## A crystal with the target density among crystals of space group I-4m2

This entry records a search among 11 crystals of space group I-4m2 for a density of 3.706 g/cm³, within 0.070 g/cm³. I run PW91 in GPAW for one candidate at a time. The candidates and their mean atomic masses, which are already known:

| candidate | mean atomic mass (u) |
|---|---|
| In3As2P | 87.55 |
| Al3As2N | 40.80 |
| TaSi | 104.52 |
| Al2InSb2As | 81.20 |
| ScGeSbTe4 | 107.11 |
| AlIn2P3 | 58.26 |
| Ga3As2P | 65.00 |
| InSi | 71.45 |
| SiGe | 50.36 |
| GaSi | 48.90 |
| In3SbAs2 | 102.68 |

The choice is guided by earlier results for crystals of space group I-4m2, where a higher mean atomic mass has mostly come with a higher density.

Starting with In3SbAs2, I obtain a density of 5.421 g/cm³.

That is too high, so I take a crystal with a lower mean atomic mass: Al2InSb2As, with 81.20 u. It gives 4.582 g/cm³.

Drawing a straight line through the two most recent results, the target corresponds to a mean atomic mass of roughly 58.77 u. Of the candidates left, AlIn2P3 (58.26 u) is nearest, and its result is 3.979 g/cm³.

The last two results define a straight line that reaches the target at a mean atomic mass of about 47.87 u. Of the candidates not yet calculated, GaSi (48.90 u) is closest, and its result is 4.638 g/cm³.

The result for GaSi moved away from the target, against the rule of thumb, so the mean atomic mass is not all that counts. I continue the search. To bring the value down I go to a lower mean atomic mass: Al3As2N at 40.80 u gives 3.729 g/cm³.

The result is close enough to 3.706 g/cm³, which makes this the crystal I was after.